Which of 10 crystals that contain carbon has a Fermi velocity of 6.699 ×10⁵ m/s, within 0.200 ×10⁵ m/s? To answer this, the Fermi velocity was calculated for one candidate at a time with r2SCAN in VASP. The geometries used here come from an earlier relaxation with LDA.

For each candidate, the known mean atomic mass is given in the following table.

| candidate | structure | mean atomic mass (u) |
|---|---|---|
| HfMoAsC | P3m1 | 90.34 |
| HfMoCN | P3m1 | 75.11 |
| Fe2CO | R-3m | 34.92 |
| PbC | WC type | 109.61 |
| Hf2PC | R-3m | 99.99 |
| HfMoPC | P3m1 | 79.36 |
| EuSiCO | P3m1 | 52.01 |
| HfMoCO | P3m1 | 75.61 |
| Hf2AsC | R-3m | 110.98 |
| WC | zinc blende | 97.93 |

Since, for crystals that contain carbon, a higher mean atomic mass has mostly been found together with a higher Fermi velocity, this trend served as a guide for the choice.

Calculation starts with HfMoAsC, which gives 3.434 ×10⁵ m/s.

Since the value falls short, a candidate with a higher mean atomic mass comes next. That is Hf2AsC (110.98 u), which gives 6.671 ×10⁵ m/s.

This crystal is therefore the one sought, and the search ends here.